Out of 14 crystals of four elements, one with a quasiparticle mass enhancement of 2.03 is wanted, within 0.04. The quasiparticle mass enhancement of each candidate is calculated separately, with PBEsol+DMFT in w2dynamics. Structural relaxation was done in advance with r2SCAN, and these calculations start from the relaxed structures. DMFT describes the paramagnet at 600 K.

For each candidate, the maximum lasting d-shell moment has been calculated before. These values are collected in the table below.

| candidate | structure | max. lasting moment of a d shell (μB) |
|---|---|---|
| Ti2Pd3MoGe3 | Amm2 | 0.30 |
| SrTaNiAs2 | I-4m2 | 0.08 |
| In2NiAgAu | P3m1 | 0.12 |
| TaNbWC3 | P3m1 | 0.00 |
| TiAlMo2C2 | P6_3/mmc | 0.11 |
| SrTiNiAs2 | I-4m2 | 0.09 |
| Sr2NiCuSb2 | P-6m2 | 0.30 |
| Zr3Ti3SiGe2 | P-62m | 0.14 |
| TiTaCN | Pmm2 | 0.17 |
| Ba2WMoO6 | Fm-3m | 1.68 |
| Mg2Ti3GaO8 | R-3m | 0.52 |
| TiWSi2C4 | P3m1 | 0.09 |
| ZrHfTiN3 | P3m1 | 0.11 |
| SrLaNb2O6 | I-42m | 0.29 |

The selection is guided by a trend seen in earlier results for crystals of four elements: a larger maximum lasting d-shell moment mostly comes with a larger quasiparticle mass enhancement.

1. We start with SrLaNb2O6, which gives 1.28.
2. The result is below the target. We therefore move to a crystal with a larger maximum lasting d-shell moment, namely Mg2Ti3GaO8 (0.52 μB), which gives 2.04.

The result lies within the tolerance, which makes this the crystal the search set out to find.